# The strain along [0001] under uniaxial stress required for a prescribed band gap in Ca2TeSe (R3m)

At which strain along [0001] under uniaxial stress does Ca2TeSe (R3m) attain a band gap of 3.341 eV within 0.008 eV? I address this question with HSE06@PBE in GPAW. All structures were relaxed with PBEsol prior to the calculations reported here. For this question I was limited to -1.5, -0.75, 0, +0.75 and +1.5 %.

A first calculation at 0 % results in 3.287 eV.

The value lies below the target. With only one point I cannot tell the direction, so I try -1.5 % next and obtain 3.365 eV.

A straight line through the last two runs reaches the target at about -1.04 %. The nearest available setting is -0.75 %, which gives 3.327 eV.

Neither -1.5 % nor -0.75 % reaches 3.341 eV within the tolerance, although these neighbouring settings enclose it. I therefore report -0.75 %, whose result of 3.327 eV is the closest. From a linear interpolation between the two results, the target would be met at about -1.03 %.